This workflow looks for the biaxial strain in the (001) plane that brings the density of Ge2SiN4 (P2_1/m) to 4.571 g/cm³, with a tolerance of 0.008 g/cm³. The calculations use LDA in VASP. Only the settings 0, +1, +2 and +3 % can be computed.

Starting at 0 %, the calculation returns 4.730 g/cm³. The next setting follows from the fact that stretching a crystal usually lowers its density. Since the value so far is too high, the run is made at +2 %, and the result is 4.619 g/cm³. The last two results define a straight line that reaches the target at about +2.9 %. Since the closest setting available is +3 %, the next run uses it and gives 4.566 g/cm³. At +3 % the value is 4.566 g/cm³, which is within the tolerance. The search is complete after three runs.

Here is the complete set of runs from this workflow, arranged by the order of execution.

| strain (%) | density (g/cm³) |
|---|---|
| 0 | 4.730 |
| 2 | 4.619 |
| 3 | 4.566 |